### Selection by band gap among crystals that contain caesium

The band gap of 8 crystals that contain caesium is computed candidate by candidate at the PBE level in Elk until a value of 5.03 eV within 0.10 eV is obtained. The geometries used here were obtained from an earlier relaxation with r2SCAN. The table below lists the previously known mean atomic mass of each candidate.

| candidate | mean atomic mass (u) |
|---|---|
| Cs2ClF (R-3m) | 80.07 |
| CsPbCl3 (cubic perovskite) | 89.29 |
| CsCaF3 (cubic perovskite) | 46.00 |
| CsAu (CsCl type) | 164.94 |
| CsCl (rock salt) | 84.18 |
| CsCaBr3 (cubic perovskite) | 82.54 |
| CsPbBrCl2 (P4/mmm) | 98.18 |
| CsI (CsCl type) | 129.91 |

Among crystals that contain caesium, a smaller band gap has mostly been found together with a higher mean atomic mass in earlier work. The selection is guided accordingly. Calculation of the first candidate, CsAu, gives 1.02 eV. The value falls short of the target, so a candidate with a lower mean atomic mass is chosen. For CsPbCl3 (89.29 u), 2.08 eV is obtained. As the result is too low, Cs2ClF is calculated next, its mean atomic mass of 80.07 u being lower. It yields 5.03 eV. This result is within the tolerance, so this crystal was identified as the one sought.